Searching films that contain hafnium for a chosen density of states near the Fermi level

Our goal is a density of states near the Fermi level of 0.85 states/eV per atom, within 0.04 states/eV per atom, among 15 films that contain hafnium. We compute the density of states near the Fermi level of one candidate after another with PBEsol in GPAW 26.7.0. Previous calculations supply the mean nearest-neighbour distance for all candidates, which the table shows.

```
candidate        crystal structure                     film  mean nearest-neighbour distance (Å)
Hf4ZnSn(010)                  C2/m                    5.4 Å                                2.882
HfTiSi3Ge(100)                  C2                    4.3 Å                                2.497
Hf2TiC3(001)                     –  14 Å, Ti at the surface                                2.204
HfGaCo(10-10)                P-62m                   11.9 Å                                2.500
ZrHfNbN3(110)                 I4mm                    8.9 Å                                2.172
HfVSi(100)                  P4/nmm                    9.1 Å                                2.557
HfNb2MoC4(010)                C2/m                    4.7 Å                                2.127
HfTa2C3(001)                I4/mmm                   20.2 Å                                2.199
ZrHfC2(11-20)                 R-3m                    8.2 Å                                2.241
HfTaC2(110)                 P4/mmm                    4.5 Å                                2.195
HfCu(110)                CsCl type                   11.3 Å                                2.697
Zr2Hf2CuAu(100)               C2/m                   22.5 Å                                2.834
Zr3Hf3Al2(0001)                  –  10 Å, Hf at the surface                                2.969
HfMo2Si6(001)                 C222                   13.0 Å                                2.528
ScHfSi(11-20)             P6_3/mmc                    9.3 Å                                2.801
```

For films that contain hafnium, earlier results link a larger mean nearest-neighbour distance to a higher density of states near the Fermi level in most cases. We let this steer the search. Our first choice, Zr2Hf2CuAu(100), yields 0.96 states/eV per atom. We need a lower value, so we choose HfCu(110), with a smaller mean nearest-neighbour distance of 2.697 Å. Its result is 1.35 states/eV per atom. HfCu(110) goes the wrong way. The rule of thumb fails here, and other factors besides the mean nearest-neighbour distance matter. Since the value lies above the target, we move to a smaller mean nearest-neighbour distance and take ZrHfC2(11-20), at 2.241 Å. It yields 0.40 states/eV per atom. A straight line through the last two results puts the target at a mean nearest-neighbour distance of about 2.457 Å. Of the candidates left, HfTiSi3Ge(100) comes nearest (2.497 Å), and it gives 0.57 states/eV per atom. Since the value lies below the target, we move to a larger mean nearest-neighbour distance and take HfVSi(100), at 2.557 Å. It yields 0.85 states/eV per atom. That value matches the target, 0.85 states/eV per atom, and the search ends after five runs.